Task: among 12 films with (11-20) faces that contain sulfur, find one with a minimum direct gap of 1.161 eV, within 0.080 eV. The minimum direct gap is calculated one candidate at a time with PBEsol in the unnamed plane-wave code. For each candidate, earlier calculations have already given the mean nearest-neighbour distance:

```
candidate,crystal structure,film,mean nearest-neighbour distance (Å)
Ca2SF2(11-20),–,"10 Å, Ca at the surface",2.367
ScTlS2(11-20),P6_3/mmc,5.6 Å,2.579
MgZn2CdS4(11-20),P3m1,5.9 Å,2.311
Zn5Se2S3(11-20),R3m,7.7 Å,2.293
Cd4As2S(11-20),P3m1,11.1 Å,2.507
Mg2Zn2SeS3(11-20),P3m1,3.9 Å,2.303
ScInS2(11-20),P6_3/mmc,7.3 Å,2.565
Zn5Te2Se2S(11-20),R3m,4.1 Å,2.388
CaCu2S2(11-20),P-3m1,15.4 Å,2.382
ZnBeS2(11-20),R3m,3.6 Å,2.066
Zn3Hg2S5(11-20),R3m,7.8 Å,2.326
Mg2TeS(11-20),P3m1,6.4 Å,2.520
```

Earlier results for films with (11-20) faces that contain sulfur show that a larger mean nearest-neighbour distance mostly goes with a smaller minimum direct gap. This guides the choice.

To begin, MgZn2CdS4(11-20) was calculated. It gives 2.537 eV. To bring the value down, the next candidate has a larger mean nearest-neighbour distance: Mg2TeS(11-20) (2.520 Å). It returns 2.583 eV. Against the tendency, Mg2TeS(11-20) landed further from the target. Clearly mean nearest-neighbour distance alone does not decide. To bring the value down, the next candidate has a larger mean nearest-neighbour distance: ScTlS2(11-20) (2.579 Å). It returns 1.216 eV. That matches 1.161 eV within the tolerance, so this is the crystal.